At which biaxial strain in the (001) plane does CoNi3Pd2 (Amm2) have a volume per atom of 12.35 Å³, within 0.02 Å³? The calculations below, done with PET-OMat-S in UPET, answer this. Settings other than -3.6, -2.4, -1.2 and 0 % cannot be run.

At 0 %, the first run gives 12.41 Å³. The value so far is too high. Since stretching a crystal usually gives it more volume, the next run was −2.4 %, which gave 12.19 Å³. A straight line through the last two runs reaches the target at about −0.7 %. The nearest available setting is −1.2 %, which gives 12.31 Å³. The search ends without a setting inside the tolerance. −1.2 % and 0 % are neighbours, and 12.35 Å³ falls between their results, yet both miss it. −1.2 % comes closest with 12.31 Å³. Interpolating linearly between the two gives about −0.7 % for 12.35 Å³.

The runs above, in the order they were done:

| strain (%) | volume per atom (Å³) |
|---|---|
| 0 | 12.41 |
| −2.4 | 12.19 |
| −1.2 | 12.31 |